The task is to find, among 15 crystals that contain arsenic, one with a volume per atom of 34.738 Å³ within 0.900 Å³. Each candidate is calculated in turn with PBE in VASP.

The mean atomic mass of each candidate is already known:

| candidate | structure | mean atomic mass (u) |
|---|---|---|
| K2GaNiAs2 | Cmce | 59 |
| Mn3Co3AsP2 | P-62m | 53 |
| Na2TaNbAs4 | C2/m | 77 |
| AlGaIn2As2N2 | Pm | 63 |
| PtAs2 | CdI2 type | 115 |
| Ca11Zn4Fe2As12 | C2/m | 59 |
| Ga4InSb4As | R3m | 96 |
| B2AsN | C2/m | 28 |
| Ga4AsP3 | Cm | 56 |
| Al5SbAsP3 | P1 | 42 |
| Al5AsN4 | I-4 | 27 |
| Ga5Sb4As | I-4 | 91 |
| NbNiAsP | Pnma | 64 |
| GaSb3As4 | R3m | 92 |
| In5Sb4As | I-4m2 | 114 |

Among crystals that contain arsenic, a higher mean atomic mass has mostly gone with a larger volume per atom in earlier results, so the search uses this as a guide.

First comes B2AsN. Its volume per atom is 11.352 Å³.

To bring the value up, In5Sb4As is taken next, since its mean atomic mass is higher (114 u). The result is 35.110 Å³.

That matches the target of 34.738 Å³, and the search stops after two runs.